# Crystals that contain oxygen screened for a target mean nearest-neighbour distance

Using SevenNet 0.13.0 with SevenNet-0, the mean nearest-neighbour distance was computed candidate by candidate to find which of 15 crystals that contain oxygen comes to 2.089 Å within 0.020 Å. The mean atomic mass is already known for every candidate and is listed below.

| candidate | structure | mean atomic mass (u) |
|---|---|---|
| Ge3SnO8 | Pmmm | 38.72 |
| Zr3HfO8 | Pmmm | 48.35 |
| BaSrMgTeO6 | F-43m | 47.28 |
| Al4GeO8 | C2/m | 23.73 |
| AlGa2BiO6 | Cm | 47.14 |
| CaMg2CdO4 | Cm | 33.14 |
| MgCd3O4 | P3m1 | 53.19 |
| HfIrRu2O8 | Pmmm | 58.40 |
| ZrGeO4 | P4/nbm | 37.98 |
| AuPbO2 | P6_3/mmc | 109.04 |
| BaTaO3 | cubic perovskite | 73.26 |
| Sc2FeBiO6 | R3 | 45.07 |
| Ba3SnO4 | Amm2 | 74.34 |
| MgZnGe2O6 | Cm | 33.09 |
| VPb2SbO6 | Pmm2 | 68.31 |

The choice of candidates was guided by earlier results for crystals that contain oxygen, in which those with a higher mean atomic mass mostly show a larger mean nearest-neighbour distance.

Calculation starts with AlGa2BiO6, which gives 1.926 Å. Below target. Next is VPb2SbO6, chosen for its higher mean atomic mass (68.31 u), with the result 2.105 Å. Because this result lies within the tolerance, this crystal is the one sought, identified after two runs.